Searching among crystals that contain sulfur for a target band gap

To find the crystal among 12 crystals that contain sulfur whose band gap is 0.956 eV, within 0.100 eV, the candidates were calculated one by one with VASP at the HSE06 level. For the structures, I used geometries that had been relaxed earlier with PBE.

The table below lists the known mean atomic mass of all the candidates.

| candidate | mean atomic mass (u) |
|---|---|
| ZrSeS (I2_12_12_1) | 67 |
| SnPb3Se2S2 (Cmmm) | 120 |
| NaCrP2S7 (C2) | 33 |
| PdS (P4_2/mmc) | 69 |
| Pb2TeS (R-3m) | 144 |
| MgCdTeS (P3m1) | 74 |
| SiGeS4 (I-4) | 38 |
| Ge5Te3SeS (Cm) | 86 |
| TaNbCu2S6 (Pmc2_1) | 59 |
| LiNbS3 (R3c) | 39 |
| CdSn2S3 (P-3m1) | 74 |
| Al2In6Te7S (Amm2) | 104 |

Among crystals that contain sulfur, previous results suggest that when the mean atomic mass is higher, the band gap is mostly smaller, so this relation was used to select candidates.

Starting with SiGeS4, the band gap comes out as 3.546 eV.

Since the result is too high, I chose a crystal with a higher mean atomic mass next, namely SnPb3Se2S2 (120 u), and it gives 0.416 eV.

A linear estimate from the last two results places the target near a mean atomic mass of 106 u. Among the candidates left, Al2In6Te7S is closest at 104 u, and its result is 0.420 eV.

As this is too low, a crystal with a lower mean atomic mass was needed, so Ge5Te3SeS (mean atomic mass of 86 u) came next and gave 0.924 eV.

As this falls within the allowed deviation from 0.956 eV, this crystal is the one that was sought, and the search stopped here.